## Search for a target volume per atom among crystals that contain vanadium

I go through 9 crystals that contain vanadium one by one, calculating the volume per atom with rSCAN in VASP 6.6.1, until one is within 0.200 Å³ of 13.984 Å³.

The mean atomic mass of each candidate, known before the search:

| candidate | structure | mean atomic mass (u) |
|---|---|---|
| HfV3Si8 | Amm2 | 46.3 |
| VCoSi | half-Heusler | 46.0 |
| VRu | CsCl type | 76.0 |
| NbVAg2O6 | Fm-3m | 45.6 |
| VN | NiAs type | 32.5 |
| HfVN2 | P-6m2 | 64.4 |
| HfTiV2O8 | C222 | 38.0 |
| VRh | CsCl type | 76.9 |
| Nb4VC2N3 | P-6m2 | 48.9 |

I go by a trend from earlier results for crystals that contain vanadium: the ones with a higher mean atomic mass mostly also have a larger volume per atom.

1. The first crystal I calculate is NbVAg2O6, with a volume per atom of 11.598 Å³.
2. That is below the target. I move to a higher mean atomic mass and take HfVN2 (64.4 u), which gives 10.029 Å³.
3. HfVN2 does not follow the guide: its result is further off. So mean atomic mass is not the only thing that matters, and I continue. Since the value is too low, I pick VRh, whose mean atomic mass is higher at 76.9 u. Result: 13.935 Å³.

This is the crystal sought. Search finished after three runs.